At what pressure does the lattice parameter b of AlB5N6 (Amm2) come to 2.5846 Å, within 0.0005 Å? Calculations with rev-vdW-DF2 in VASP provide the answer. Only a fixed set of settings could be run, namely 0, 1, 2 and 4 GPa.

At 0 GPa, the first calculation yielded 2.5944 Å. The last result was too high, and because pressure usually shortens the lattice parameters, the following run used 2 GPa. It returned 2.5892 Å. The last two runs, joined by a straight line, point to about 3.8 GPa. I therefore calculated at 4 GPa and obtained 2.5844 Å. This is within the tolerance, so the search ended there after three runs.

For reference, every run mentioned in this article appears in the table below, in the sequence in which it was made.

\begin{tabular}{lr}
\hline
pressure (GPa) & b (Å) \\
\hline
0 & 2.5944 \\
2 & 2.5892 \\
4 & 2.5844 \\
\hline
\end{tabular}